The runs below seek the thickness of a film with (100) faces at which GaAlN2 (Pmn2_1) has an electron affinity of 3.60 eV, within 0.01 eV. All of them were carried out with PBE in VASP 6.6.1. Runs can be carried out at 4.8, 6.3, 7.9 and 9.5 Å and at no other settings.

The first run, at 9.5 Å, gives 3.54 eV.

The search began at one end of the settings, where the result turned out too low. Only one direction was left open after that, and the following run, at 7.9 Å, gave 3.61 eV. The result falls within the tolerance around the target 3.60 eV, which ended the search after two runs.